# A survey of crystals of space group P-3m1 in search of a wanted linear thermal expansion coefficient at 300 K

To find a crystal among 11 crystals of space group P-3m1 whose linear thermal expansion coefficient at 300 K is 20.6 ×10⁻⁶/K, within 0.5 ×10⁻⁶/K, we run PBEsol calculations in VASP 6.6.1 for one candidate at a time. Earlier calculations give the shear modulus for every candidate, as listed in the following table.

| candidate | shear modulus (GPa) |
|---|---|
| VMoC2 | 201.4 |
| Y3In2Ag | 24.0 |
| Cd3Pd2 | 24.4 |
| CaZn2P2 | 48.6 |
| Y3Cu2Au | 36.7 |
| Cs2PdC2 | 13.1 |
| AlIn2N3 | 117.1 |
| Bi2SO2 | 44.1 |
| SnPb2SeS2 | 32.3 |
| Ga3Pt2 | 44.9 |
| CsRb2I3 | 7.6 |

In earlier results for crystals of space group P-3m1, the shear modulus and the linear thermal expansion coefficient at 300 K mostly move in opposite directions, those with a higher shear modulus having a smaller linear thermal expansion coefficient at 300 K. We follow this trend in choosing.

The first candidate is Cd3Pd2, and its linear thermal expansion coefficient at 300 K comes out as 13.7 ×10⁻⁶/K. The result is too low. Following the rule of thumb, we pick CsRb2I3, which has a lower shear modulus of 7.6 GPa, and obtain 54.2 ×10⁻⁶/K. Following a straight line through the previous two results leads to a shear modulus of about 21.5 GPa, so the next candidate is Y3In2Ag, at 24.0 GPa. It gives 12.6 ×10⁻⁶/K. From a linear estimate based on the last two candidates, a shear modulus of about 20.8 GPa should meet the target. The nearest remaining crystal is Cs2PdC2, with 13.1 GPa, and its result is 20.4 ×10⁻⁶/K. It matches the target of 20.6 ×10⁻⁶/K, and the search stops with this crystal.